**Selecting from point defects in crystals that contain indium by maximum gap near the Fermi level**

This brief records a search among 8 point defects in crystals that contain indium for a maximum gap near the Fermi level of 0.254 eV (tolerance 0.050 eV). Each candidate is calculated in turn with VASP at the HSE06 level.

Earlier calculations provide the distance to the site's neighbours for every candidate, as given in the following table.

\begin{tabular}{lrrr}
\hline
candidate & crystal structure & defect & mean distance to neighbours (Å) \\
\hline
InGaZnO4 & R3m & Sb-doped, cell of 28 atoms & 2.274 \\
AlInAs2 & P3m1 & Mg-doped, cell of 36 atoms & 2.599 \\
In2Ge2O7 & C2/m & 25\% Si & 1.637 \\
InAgSe2 & I-42d & Ga-doped, cell of 40 atoms & 2.435 \\
Sc2GaIn2N5 & R3m & 20\% C & 2.343 \\
CuInS2 & I-42d & 25\% Ga & 2.311 \\
Ga2In3P5 & I-4m2 & 10\% Te & 2.778 \\
InSb & wurtzite & 12.5\% Cd & 2.806 \\
\hline
\end{tabular}

The selection is guided by a trend seen in earlier results for point defects in crystals that contain indium: those with a larger distance to the site's neighbours tend to have a smaller maximum gap near the Fermi level. Ga2In3P5 with 10% Te is calculated first. Its maximum gap near the Fermi level is 1.278 eV. Since the value exceeds the target, the next candidate has a larger distance to the site's neighbours. This is InSb with 12.5% Cd (2.806 Å), which yields 0.259 eV. Since the value is sufficiently close to the target of 0.254 eV, this is the crystal that was being looked for. The search required two runs.